We want to find the strain along [110] under uniaxial stress at which Ti3Ir (Pm-3n) has a volume per atom of 15.422 Å³, to within 0.004 Å³. The calculations use MACE-MPA-0 in MACE 0.3.16. Keep in mind that the runs are limited to 0, +0.75, +1.5 and +2.25 %.

We start at 0 % and get 15.366 Å³.

The current value is too low. From physics, stretching a crystal usually gives it more volume, so the search moves on to +0.75 %. The result is 15.389 Å³.

A linear estimate from the last two points puts the target near +1.83 %, so we run at +1.5 %, the closest setting, and get 15.420 Å³.

This is within the tolerance, and no further runs are needed.

All runs so far, listed in the order they were done:

```
strain (%)  volume per atom (Å³)
0                         15.366
0.75                      15.389
1.5                       15.420
```